Density of NaCl (rock salt) as a function of pressure

At which pressure does the density of NaCl (rock salt) reach 2.348 g/cm³, within 0.020 g/cm³? We answer this with calculations using PBEsol in SIESTA. For this question, the set of allowed settings is fixed: 0, 2, 4 and 6 GPa.

The first setting tried is 0 GPa, which gives 2.187 g/cm³.

The next run uses 4 GPa and gives 2.459 g/cm³. This choice follows from two facts: the value so far is too low, and pressure raises the density.

A linear estimate from the last two runs puts the target near 2.4 GPa. We use the closest available setting, 2 GPa. It gives 2.335 g/cm³.

No further runs are needed, because this value is within the tolerance. In total, the search took three runs.